Al3NiAg (P3m1): finding the biaxial strain in the (0001) plane that gives a chosen volume per atom

Using r2SCAN+rVV10 in the unnamed plane-wave code, I searched for the biaxial strain in the (0001) plane that brings the volume per atom of Al3NiAg (P3m1) to 15.663 Å³, within 0.050 Å³. The available settings are 0, +1.2, +2.4 and +3.6 %. No runs are possible between or beyond these values.

At 0 %, the first run gave 15.357 Å³. At this point the result was too low. It is known that stretching a crystal usually gives it more volume, and that told me which side to search on. The next setting was +2.4 %, with a result of 15.959 Å³. A linear estimate from the last two runs points to about +1.2 %. I used +1.2 %, the closest available setting, and it gave 15.652 Å³. Since this lies within the tolerance, no further runs were needed. The search took three runs in total.